The aim is to find the biaxial strain in its plane that gives WSeS (single layer) a film height of 3.167 Å, to within 0.005 Å. We run calculations with GFN1-xTB in tblite to find it. The runs are limited to -2, -1, 0, +1 and +2 %.

The first result, at 0 %, is 3.215 Å. That is too high. To find out which way to go, we make a second run at −1 %. The result is 3.238 Å. The last two runs give a linear estimate of about +2.1 %. The nearest available setting is +2 %. It gives 3.170 Å. That is close enough to the target of 3.167 Å. The search stops here.

Here are all the runs, from first to last.

```
strain (%),height (Å)
0,3.215
-1,3.238
2,3.170
```